Finding a target longitudinal speed of sound within crystals of three elements

Using revPBE in SIESTA, we calculate the longitudinal speed of sound of 8 crystals of three elements one by one until a value of 4.127 km/s, within 0.200 km/s, is found. For all candidates, the mean atomic mass is known in advance, as given in the following table.

| candidate | structure | mean atomic mass (u) |
|---|---|---|
| YAlN2 | P3m1 | 36.0 |
| CrWO6 | P4/mmm | 41.5 |
| CdPbSe2 | R-3m | 119.4 |
| LaScO3 | cubic perovskite | 46.4 |
| ScGaO3 | R32 | 32.5 |
| CaAg2O2 | C2/c | 57.6 |
| TiNbC2 | P4/mmm | 41.2 |
| CaPbO2 | Pmma | 69.8 |

In crystals of three elements, as earlier results show, those with a higher mean atomic mass mostly have a lower longitudinal speed of sound. The search is directed accordingly. We start with CrWO6, which gives 8.312 km/s. With the result above the target, we continue with CaPbO2, whose mean atomic mass is higher at 69.8 u. It gives 3.987 km/s. The search thus ends with this crystal, which meets the target within the tolerance.